Which of 10 crystals that contain gallium has an effective electron mass of 0.38 mₑ, within 0.02 mₑ? The effective electron mass is calculated with r2SCAN in the unnamed code, one candidate at a time.

The following table shows the minimum direct gap of each candidate. These values come from earlier calculations.

```
candidate,structure,minimum direct gap (eV)
GaIn2As2P,I-4m2,0.510
K2GaInS4,I-4,2.736
Ba3Ga2O6,I4/mmm,1.962
YSc3GaN5,R3m,1.613
ScGaN2O8,P-4,4.520
Al2GaIn2N5,R3m,1.087
GaBiTeO6,P312,3.003
ScGaCu2O4,P-3m1,2.057
AlGaCu2O4,R-3m,2.647
Al3Ga2InSb6,P3m1,0.296
```

For crystals that contain gallium, the minimum direct gap and the effective electron mass tend to rise together. Earlier results show that a larger minimum direct gap mostly means a larger effective electron mass. The search follows that hint. First up is GaBiTeO6, with a result of 0.50 mₑ. This is above the target. A candidate with a smaller minimum direct gap should help, and K2GaInS4 has one, at 2.736 eV. Its result is 0.37 mₑ. That makes this crystal the answer. It took two runs to find it.